At which share of Cu replaced by Pd does the lattice parameter c of CoNiCu2 (Pmm2) reach 10.165 Å, within 0.040 Å? I answer this with PBE calculations in VASP 6.6.1. Only the settings 0, 25, 50, 75 and 100 % can be calculated here.

Starting at 75 %, I get 10.873 Å. Too high so far. Since a single run does not fix the direction, I run at 25 % as well and get 10.370 Å. A linear estimate from the last two runs puts the target near 5 %, so I run at 0 %, the closest available setting. It gives 10.186 Å. That is close enough to the target of 10.165 Å, and the search ends here.

The following table gives every run from the steps above, listed in the order I ran them.

| share replaced (%) | c (Å) |
|---|---|
| 75 | 10.873 |
| 25 | 10.370 |
| 0 | 10.186 |